Surface energy among films with (110) faces

We search 11 films with (110) faces for a surface energy of 0.52 J/m², within 0.06 J/m². The calculations use PET-MAD-S 1.6 in UPET. One candidate is done at a time.

Each candidate has a known mean nearest-neighbour distance from earlier work. The values are these:

| candidate | crystal structure | film | mean nearest-neighbour distance (Å) |
|---|---|---|---|
| TiTaC2(110) | P4/mmm | 4.4 Å | 2.15 |
| ZnBeO2(110) | I-42d | 6.0 Å | 1.66 |
| Hf2TaNbC4(110) | P4/mmm | 6.8 Å | 2.22 |
| GaAs(110) | zinc blende | 12.2 Å | 2.44 |
| Ga2GeTe(110) | I-42d | 12.6 Å | 2.50 |
| Li(110) | bcc | 4.9 Å | 2.88 |
| CsTlICl(110) | P4mm | 10.5 Å | 3.17 |
| SrF2(110) | fluorite | 10.4 Å | 2.45 |
| TiO2(110) | I4_1/amd | 4.0 Å | 1.82 |
| TiRu2Si(110) | Heusler | 14.7 Å | 2.53 |
| Y2Si2O7(110) | C2/m | 10.7 Å | 1.73 |

Among films with (110) faces, earlier results link the two properties. When the mean nearest-neighbour distance is larger, the surface energy is mostly lower. The choice follows this.

The first candidate is GaAs(110). Its surface energy comes out at 0.67 J/m². Since the result is too high, the next candidate has a larger mean nearest-neighbour distance. This is Ga2GeTe(110), with 2.50 Å. Its result: 0.62 J/m². The last result is too high. So a crystal with a larger mean nearest-neighbour distance is next: Li(110), with 2.88 Å. It gives 0.52 J/m². This is the crystal that was sought.